Solution: choosing the strain along [1-100] under uniaxial stress that gives BN (P6_3/mmc) its wanted band gap

Problem: at which strain along [1-100] under uniaxial stress does the band gap of BN (P6_3/mmc) reach 6.22 eV, within 0.01 eV? Calculations with G0W0@HSE06 in VASP 6.6.1 answer this. All structures come from an earlier relaxation with r2SCAN+rVV10, a different method. The setting must be one of 0, +1.2, +2.4 and +3.6 %, as no other runs are possible.

The first run, at 0 %, gives 6.41 eV.

Result of the first run: too high, at an extreme setting. That leaves the settings on one side only. Next: +2.4 %, which gives 6.22 eV. That result is close enough to the target of 6.22 eV, and the search stops after two runs.